Finding the pressure at which MoSnS4 (Imma) reaches a target mean nearest-neighbour distance

The goal is a mean nearest-neighbour distance of 2.464 Å for MoSnS4 (Imma), within 0.001 Å, by adjusting the pressure. The runs below were done with SevenNet-0 in SevenNet. The set of settings is fixed at 0, 0.5, 1 and 1.5 GPa, and runs outside that set are not possible.

At 0 GPa the result is 2.468 Å. Here it helps to recall that pressure usually brings the atoms closer together. The value is currently too high, so the next run uses 1 GPa and gives 2.461 Å.

Fitting a straight line to the last two runs gives roughly 0.57 GPa. Taking the nearest available setting, 0.5 GPa, the result is 2.464 Å. That is within tolerance of the target, so the search stops here.